The aim is to find the pressure that brings the mean nearest-neighbour distance of ZrHf2TiS8 (P-42m) to 2.4488 Å, within a tolerance of 0.0020 Å. The calculations are carried out with PBE in CP2K 2026.2. It should be recorded that runs were possible at 0, 2.5, 5, 7.5 and 10 GPa and at no other settings.

At 0 GPa, the result was 2.4696 Å. The present result is too high, and because pressure usually brings the atoms closer together, the appropriate side of the range is clear. The next run, at 5 GPa, returned 2.4442 Å.

With the target between the values at 0 GPa and 5 GPa, the intermediate setting 2.5 GPa was tried. It gave 2.4564 Å. The target of 2.4488 Å is bracketed by the results for 2.5 GPa and 5 GPa, which are neighbours among the available settings. Both miss the tolerance, so no setting is accepted. The result for 5 GPa is the closest, at 2.4442 Å. By linear interpolation the target would be reached at about 4.1 GPa.

For reference, all runs are collected in the following table in chronological order.

| pressure (GPa) | mean nearest-neighbour distance (Å) |
|---|---|
| 0 | 2.4696 |
| 5 | 2.4442 |
| 2.5 | 2.4564 |